Using SevenNet-0 in SevenNet 0.13.0, we go through 8 crystals of space group Imm2 one at a time, looking for a formation energy of −0.365 eV/atom within 0.030 eV/atom. Here is the volume per atom for each candidate, taken from earlier calculations.

```
candidate  volume per atom (Å³)
YSc2In2N5                12.818
ZrHfCr2W2                16.913
AlGa4PN4                 13.274
TaNbC2                   11.745
YInN2                    13.970
GaIn2As3                 27.614
In3As2P                  28.343
Ti4MoCN4                  9.758
```

Earlier results give a guide for crystals of space group Imm2: when the volume per atom is larger, the formation energy is mostly higher as well.

Starting with GaIn2As3, we get −0.261 eV/atom. Too high, so we move to a smaller volume per atom and try ZrHfCr2W2 (16.913 Å³), which gives −0.210 eV/atom. ZrHfCr2W2 does not follow the rule of thumb, as its result lies further from the target. So the volume per atom alone does not settle it, and we continue. Since the result is above the target, we pick AlGa4PN4, with a smaller volume per atom of 13.274 Å³. Result: −0.379 eV/atom. AlGa4PN4 meets the target with −0.379 eV/atom, after three runs in total.